## Finding the biaxial strain in the (001) plane that gives ZnCd2Hg3Te3S3 (Cm) a chosen volume per atom

Which biaxial strain in the (001) plane gives ZnCd2Hg3Te3S3 (Cm) a volume per atom of 29.123 Å³? The tolerance is 0.040 Å³. Runs with r2SCAN in the unnamed code settle this. Each run must use one of the settings -1, -0.5, 0, +0.5 and +1 %.

The search starts at +0.5 %. The value there is 29.482 Å³. The value so far is too high. It is known that stretching a crystal usually gives it more volume. The next setting is chosen on the side this points to. That setting is -0.5 %. It gives 29.131 Å³. The result matches the target of 29.123 Å³ within the tolerance. The search stops after two runs.